Target ionisation energy of SnO (P4/nmm): search over number of layers

The number of layers at which the ionisation energy of SnO (P4/nmm) comes to 4.16 eV, within 0.04 eV, is sought. Calculations were performed with PBE+D3(BJ) in VASP 6.6.1. No settings other than 1, 2, 3 and 4 layers were considered in the calculations.

The first run, at 2 layers, gives 4.51 eV. The value is too high. Since one run does not show which way to go, a second run is made at 4 layers. It gives 4.18 eV. The deviation from the target is within the tolerance. The search was therefore closed.